The aim is to find, among 14 crystals that contain nickel, one whose maximum atomic spin moment comes to 1.91 μB, within 0.09 μB. I ran WC in Quantum ESPRESSO for one candidate at a time. I took the crystal structures as relaxed with PBEsol and did not relax them again.

The table below lists the density of states near the Fermi level of each candidate, taken from earlier calculations.

| candidate | DOS within 0.2 eV of the Fermi level (states/eV per atom) |
|---|---|
| CoNi3 (P4/mmm) | 1.5 |
| Ni3Pt (R-3m) | 1.6 |
| Co2NiRu (P-6m2) | 1.2 |
| CoNi3 (C2/m) | 1.2 |
| Co2NiPd (P4/mmm) | 1.3 |
| CoNi3 (Cu3Au type) | 1.5 |
| NiAg2Rh (P4/mmm) | 1.3 |
| CoNiPtRu (P4mm) | 1.2 |
| MnCoNiPd (P4mm) | 1.0 |
| Fe2NiPt (Cmmm) | 0.6 |
| FeNiPt (Imm2) | 0.8 |
| Fe3NiN (Pm-3m) | 1.0 |
| MnFeCoNi5 (Pmm2) | 0.8 |
| MnNi3 (Cu3Au type) | 1.0 |

Earlier results show that, among crystals that contain nickel, a higher density of states near the Fermi level mostly goes with a smaller maximum atomic spin moment. This guided which candidate I tried next.

First I calculated CoNi3 (Cu3Au type) and got 1.71 μB. Too low. I picked Co2NiPd next, with a lower density of states near the Fermi level of 1.3 states/eV per atom, and obtained 1.83 μB. Since this result is within the tolerance, I stopped here. This is the crystal the search was for.